We want to find the biaxial strain in the (010) plane at which TiCl2F2 (Cmmm) has a volume per atom of 22.07 Å³, with a tolerance of 0.04 Å³. To do this, we run r2SCAN+D3(BJ) calculations in VASP at several settings. Only a fixed set of settings is available for the runs, namely -1, -0.5, 0, +0.5 and +1 %.

To start, we try 0 %, which gives 22.46 Å³. The result so far is too high. Since stretching a crystal usually gives it more volume, the next setting should lie on the side that corrects this, so we ran -1 %, which gave 22.06 Å³. This meets the target within the tolerance, and the search stops here. All together, two runs were made.